## Matching a target band gap within crystals of four elements

Which of 11 crystals of four elements has a band gap of 1.7 eV, within 0.1 eV? The band gap is calculated with mBJ in VASP 6.6.1, one candidate at a time. All calculations used structures previously relaxed with PBE.

The mean atomic mass of each candidate is already known and listed below.

```
candidate,structure,mean atomic mass (u)
LiAlW2O8,P2,44.13
MgHgTeSe,Pmm2,107.87
AlGa2SbP2,P3m1,58.36
Sr2ZrPbO6,Amm2,56.97
Mg2WGeO6,R3,40.11
Sc2TaNbO8,P2,40.98
Cd5HgSe3S3,Pm,91.31
BaSrHf2O6,Imm2,67.79
ZrSiN2O,Cm,32.66
LuAgSO,I-4m2,82.72
SiGe3Sn4N8,P1,52.05
```

For crystals of four elements, earlier results suggest that a higher mean atomic mass usually comes with a smaller band gap, so the choice follows that trend.

1. We start with ZrSiN2O, which gives 3.8 eV.
2. The result is above the target. The next candidate should have a higher mean atomic mass, and BaSrHf2O6 (mean atomic mass 67.79 u) gives 5.3 eV.
3. Against the rule of thumb, BaSrHf2O6 lies further from the target than the previous candidate. Factors other than the mean atomic mass also play a part. The search continues. Since the value exceeds the target, we turn to a crystal with a higher mean atomic mass, MgHgTeSe (107.87 u). Its result is 1.2 eV.
4. This is too low, so a crystal with a lower mean atomic mass is taken next: Cd5HgSe3S3, with 91.31 u. It gives 1.7 eV.

This matches the target of 1.7 eV within the tolerance. The crystal sought has been found.